Uniaxial stress of SrCuO2 (Cmcm) as a function of strain along [010] under uniaxial stress

At which strain along [010] under uniaxial stress does the uniaxial stress of SrCuO2 (Cmcm) reach −1.30 GPa, within 0.20 GPa? This is determined by calculations with MACE-MPA-0 in MACE. No settings other than -2, -1, +1 and +2 % were considered in the calculations.

The first run, at +1 %, gives 1.23 GPa. The next run used −2 %, which gave −2.44 GPa. This setting was chosen on the side indicated by physics, since more stretching needs more tensile stress and the preceding value was too high. By a linear estimate from the last two runs, the target lies at about −1.1 %. The run is made at the nearest available setting, −1 %, and gives −1.22 GPa. The deviation from the target is within the tolerance. The search was therefore closed.